CaMg2Sb2 (P-3m1): adjusting biaxial strain in the (0001) plane to obtain a required band gap

The aim is to find the biaxial strain in the (0001) plane at which CaMg2Sb2 (P-3m1) attains a band gap of 0.821 eV (tolerance 0.009 eV). Calculations with PBEsol in GPAW 26.7.0 are used to answer this. The runs were restricted to -1.5, -1, -0.5 and 0 %, and no other settings can be evaluated.

The first run, at 0 %, gives 0.707 eV.

An extreme setting was used for the first run, and the resulting value fell short of the target. The remaining settings all lie on one side of it. Of these, -1 % came next and gave 0.820 eV.

With this result inside the tolerance, the search stops.